Matching a target elastic constant C12 within crystals of space group R3m

Which of 14 crystals of space group R3m has an elastic constant C12 of 48 GPa, within 4 GPa? You calculate the elastic constant C12 for one candidate at a time with MACE-MPA-0 in MACE.

Earlier calculations give the mean nearest-neighbour distance for every candidate. We collect these values in the following table.

| candidate | mean nearest-neighbour distance (Å) |
|---|---|
| Hf4TeS7 | 2.579 |
| Fe2Co2Pd | 2.539 |
| NbSi4C5 | 1.926 |
| BaTiO3 | 2.058 |
| Mg2TeS | 2.576 |
| InTlP2 | 2.592 |
| Y2Ni3SbCl | 2.559 |
| AlAgTe2 | 2.661 |
| Li4GaAu2Pb | 2.687 |
| Si5Ge2C3 | 1.996 |
| Ga3InSb4 | 2.705 |
| Cu2SiGeAs2S2 | 2.276 |
| Ta2Nb2VC5 | 2.203 |
| AlGaCO | 1.926 |

For crystals of space group R3m, previous calculations show that mean nearest-neighbour distance and elastic constant C12 mostly move in opposite directions. A larger mean nearest-neighbour distance thus points to a lower elastic constant C12, and we choose accordingly.

You start with Ga3InSb4, which gives 30 GPa. Too low, so you choose InTlP2, whose mean nearest-neighbour distance is smaller at 2.592 Å. The calculation gives 49 GPa. That matches the target of 48 GPa, and the search ends after two runs.